The band gap of 11 crystals with the zinc-blende structure is computed candidate by candidate at the PBE level in GPAW 26.7.0 until a value of 1.38 eV within 0.03 eV is obtained. The crystal structures had been relaxed beforehand with PBEsol.

The table below lists the previously known mean atomic mass of each candidate.

```
candidate,mean atomic mass (u)
InN,64.41
TiC,29.94
SiSn,73.40
BSb,66.28
InP,72.90
InAs,94.87
SiC,20.05
GaSb,95.74
GaBi,139.35
HgSe,139.78
HgS,116.33
```

Earlier results for crystals with the zinc-blende structure show that a higher mean atomic mass mostly goes with a smaller band gap, and this trend is used to guide the choice of candidates.

1. InN is calculated first and gives 0.00 eV.
2. Since this result is too low, a crystal with a lower mean atomic mass is selected next: SiC, with 20.05 u, which gives 1.38 eV.

This result is within the tolerance, so this crystal was identified as the one sought.